## Target maximum zone-centre phonon frequency without LO shift of Sb2TeSe2 (R-3m) and the corresponding biaxial strain in the (0001) plane

At what biaxial strain in the (0001) plane does Sb2TeSe2 (R-3m) have a maximum zone-centre phonon frequency without LO shift of 180.0 cm⁻¹, within 0.6 cm⁻¹? This is determined by calculation, using PBE+D3(BJ) in VASP 6.6.1. Only the settings 0, +1, +2 and +3 % are available for calculation.

At 0 % the result is 192.5 cm⁻¹.

Because the first setting was at the edge of the range and its value was too high, the remaining settings all lie in one direction. +2 % follows and returns 184.0 cm⁻¹.

A straight line through the last two runs reaches the target at about +2.9 %. The nearest available setting is +3 %, which gives 179.9 cm⁻¹.

The value falls within tolerance, which concludes the search after three runs.